SrCaTi2O6 (Pmm2): setting the minimum direct gap by means of biaxial strain in the (001) plane

The aim is to find the biaxial strain in the (001) plane at which the minimum direct gap of SrCaTi2O6 (Pmm2) reaches 2.559 eV, within 0.020 eV. This is determined by calculations with PBE in the unnamed plane-wave code. Calculations are available only at the following settings: -1.5, -1, -0.5 and 0 %.

The search begins at 0 %, where the result is 2.415 eV. At the extreme setting used first, the computed value is too low. The remaining settings lie on a single side, and -0.5 % is taken next. It gives 2.500 eV.

On a linear estimate from the last two runs, the target lies near -0.85 %. The closest setting available is -1 %, and the result there is 2.604 eV. For the neighbouring settings -1 % and -0.5 %, the calculated values enclose the target of 2.559 eV. Neither is within the tolerance, so the search closes without a result. The closest value, 2.604 eV, belongs to -1 %, and a linear estimate places the target near -0.78 %.